The task is to find the biaxial strain in the (001) plane that gives Al5Co (P2/m) a density of 3.698 g/cm³. The result may differ from the target by 0.006 g/cm³. Each run uses PET-OMat-S in UPET. Runs can be carried out at -1, 0, +1 and +2 % and at no other settings.

The search starts at 0 %. The result is 3.654 g/cm³.

The last value was too low. It is known that stretching a crystal usually lowers its density. We therefore try -1 %. With this setting the result is 3.695 g/cm³. This is within the tolerance of the target. The search stops here.